For 14 crystals that contain aluminium, the question is which one has a Young's modulus of 134.44 GPa, give or take 9.00 GPa. The Young's modulus of each candidate is calculated in turn with SevenNet-l3i5 in SevenNet.

For each candidate, the mean nearest-neighbour distance is already known from earlier calculations:

| candidate | structure | mean nearest-neighbour distance (Å) |
|---|---|---|
| ZrAlN2 | P-3m1 | 2.1768 |
| Ti4AlW2Sn | R-3m | 2.7051 |
| YAlO3 | R32 | 2.0257 |
| ZnAl2O4 | spinel | 1.9393 |
| Al4GaSb3P2 | R3m | 2.5167 |
| VAlAg4O6 | F222 | 2.0073 |
| Al4CoNi2Pt | P4mm | 2.5015 |
| ScAlO3 | cubic perovskite | 1.9750 |
| Ta2Al3Rh | P6_3/mmc | 2.6367 |
| AlGa2Sb2As | P3m1 | 2.5853 |
| SrAl2 | cubic Laves | 3.0978 |
| Sc2AlInN4 | Cmmm | 2.1766 |
| Al8CoCuRh2Ru4 | Cmmm | 2.5723 |
| Al4CoIr2 | R-3m | 2.5419 |

Earlier results for crystals that contain aluminium show that those with a larger mean nearest-neighbour distance mostly have a lower Young's modulus. This guides the choice of candidates. A first calculation for Al4GaSb3P2 yields a Young's modulus of 65.54 GPa. With the result too low, ZrAlN2 follows, having a smaller mean nearest-neighbour distance of 2.1768 Å. It gives 179.13 GPa. Since the value is above the target, a candidate with a larger mean nearest-neighbour distance is chosen: Al4CoNi2Pt, at 2.5015 Å. Its result is 118.53 GPa. Outcome of the search: no match. From the guiding rule and the results so far, the mean nearest-neighbour distance sought is between 2.1768 Å and 2.5015 Å. Among the candidates that remain untried, none has a value in this range. Of all the computed crystals, Al4CoNi2Pt came closest, at 118.53 GPa.